**Finding the right thickness of a film with (110) faces for a chosen electron affinity in GaAlAs2 (I-42d)**

Calculations with HSE06, run in the unnamed code, are used here to find the thickness of a film with (110) faces that brings the electron affinity of GaAlAs2 (I-42d) to 4.125 eV within 0.020 eV. Runs are possible at 6, 10, 14 and 18 Å, and at no other settings.

The first run, at 10 Å, gives 4.184 eV. The value is above the target. With a single point the direction is unclear, so the next run is at 6 Å, giving 4.739 eV. Moving that way only made things worse. On the other side, at 18 Å, the value is 4.022 eV. Since 10 Å and 18 Å bracket the target, 14 Å, which lies between them, comes next. The result is 4.129 eV. With that, the target of 4.125 eV is met within the tolerance after four runs.